The target is a mean nearest-neighbour distance of 2.57 Å, within 0.03 Å. The candidates are 12 crystals that contain scandium. One candidate at a time is calculated with optB88-vdW in SIESTA 5.4.2.

For each candidate, the mean atomic mass is known in advance:

```
candidate          mean atomic mass (u)
ScAgF4 (R-3m)                     38.14
ScVO4 (I4_1/amd)                  26.65
ScAlInN3 (P3m1)                   38.13
Sc2SnTe4 (I-4m2)                 102.72
Sc2Ge2Te5 (P-3m1)                 97.02
Sc4GaN5 (I4/m)                    31.96
ScNbSi2 (Pmn2_1)                  48.51
LiScZn4Ge4 (P4mm)                 60.39
RbScS2 (R-3m)                     48.64
ScGaN2 (R-3m)                     35.67
Mg2ScCuS4 (I-42m)                 35.67
ScSe (NiAs type)                  61.96
```

Earlier results for crystals that contain scandium show a trend. Those with a higher mean atomic mass mostly have a larger mean nearest-neighbour distance. This guides the choice of candidate.

For Sc4GaN5, the first candidate, the mean nearest-neighbour distance is 2.23 Å. This is below the target. The next candidate should have a higher mean atomic mass. The choice is LiScZn4Ge4 (60.39 u), which gives 2.59 Å. This is the crystal sought. The search stops after two runs.